Which of these 13 crystals of space group Cmc2_1 reaches a volume per atom of 11.3 Å³, within 0.7 Å³? Candidates are calculated singly with PET-OMAD-S in UPET.

The candidates, with their known mean atomic mass:

| candidate | mean atomic mass (u) |
|---|---|
| MgCd2Se3 | 81.01 |
| Mg2HgSe2S | 73.20 |
| Zn3TeS2 | 64.64 |
| CdHg2SeS2 | 109.45 |
| Si2N2O | 20.04 |
| Ta2CN | 96.98 |
| Si2As2O | 44.40 |
| Si2P2O | 26.82 |
| GaIn2N3 | 56.90 |
| InB2N3 | 29.74 |
| Rb2Se3 | 81.57 |
| Al3P2N | 26.15 |
| PdBi | 157.70 |

Use the trend found earlier for crystals of space group Cmc2_1: a higher mean atomic mass mostly means a larger volume per atom. First, PdBi. Its volume per atom comes out as 20.9 Å³. This is too high, so a crystal with a lower mean atomic mass comes next: CdHg2SeS2, with a mean atomic mass of 109.45 u. It gives 26.2 Å³. Against the rule of thumb, CdHg2SeS2 lands further from the target. Clearly mean atomic mass alone does not decide, and we continue. Since the value is too high, Si2P2O follows, its mean atomic mass being lower at 26.82 u. It yields 18.2 Å³. To bring the value down, we choose a lower mean atomic mass. Si2N2O has 20.04 u and gives 12.0 Å³. This is the one looked for. It agrees with 11.3 Å³ within the tolerance.